We looked for the biaxial strain in the (001) plane at which the maximum atomic spin moment of MnCdPI (Cm) comes to 3.59 μB, allowing a tolerance of 0.01 μB. Each run used LDA in CP2K. Bear in mind that we can only look at -2, -1, 0, +1 and +2 %, since those are the settings for which runs can be done here.

At 0 %, the starting point, the result is 3.51 μB. The value is below the target. With only one point the direction is not yet known, so we tried +1 % next and got 3.59 μB. That is close enough to the target of 3.59 μB, and the search ends.